Target: a volume per atom of 33.67 Å³, within 0.70 Å³, among 15 crystals of space group P3m1 that contain selenium. Calculations run one candidate at a time, with PBE in VASP 6.6.1. The table gives the mean atomic mass of each candidate, known in advance.

```
candidate   mean atomic mass (u)
Mg4Se                       35.2
Si2Sb5Se                    93.0
ZnBe4Se                     30.1
Be2SeO2                     25.8
Cd4Se3                      98.1
Mg2CdSe3                    66.3
HfIn2Se5                   100.4
MgZn2TeSe2                  73.4
MgCd3Se3                    85.5
HfTeSe5                    100.1
CdHg2Se3                   125.1
Zn3Se2S                     64.4
Cd3Te2Se                   111.9
MgCd3Se4                    84.7
NbSe2I                      94.4
```

Guide for the choice: in earlier results for crystals of space group P3m1 that contain selenium, mean atomic mass and volume per atom mostly rise together, a higher mean atomic mass with a larger volume per atom. First candidate: Si2Sb5Se, with a volume per atom of 30.99 Å³. Since the value is too low, HfIn2Se5 is tried next for its higher mean atomic mass of 100.4 u. It gives 30.25 Å³. The result for HfIn2Se5 moved away from the target, against the rule of thumb, so the mean atomic mass is not all that counts. The search goes on. To raise the result, the next crystal has a higher mean atomic mass: Cd3Te2Se, at 111.9 u. Its calculation gives 34.09 Å³. The search ends here, with this crystal as the answer.